Target volume per atom for ZrNbO4 (P-4m2): search over biaxial strain in the (110) plane

The aim is to find the biaxial strain in the (110) plane at which the volume per atom of ZrNbO4 (P-4m2) reaches 10.973 Å³, within 0.010 Å³. This is determined by calculations with PBE in VASP. Calculations are available only at the following settings: -1.5, -1, -0.5 and 0 %.

At 0 %, the first run yields 11.136 Å³. It is known that stretching a crystal usually gives it more volume. As the value was too high, the search moved to -1 %, and the result was 10.975 Å³. The result agrees with the target of 10.973 Å³ within the tolerance, so no further runs were made.